The aim here is to find the share of O replaced by Se for which YTaO4 (P2/c) has a gap between filled and empty levels of 2.879 eV, within 0.060 eV, using PBEsol calculations in SIESTA. The crystal structures had been relaxed with HSE06 before these calculations. Runs are limited to 0, 3.12, 6.25 and 12.5 %, and no intermediate settings are available.

We begin at 6.25 %, which gives 3.159 eV.

Because this is above the target and one run cannot show the trend, a second run at 12.5 % is needed. It yields 2.907 eV. This lies within the tolerance, and the search is complete after two runs in total.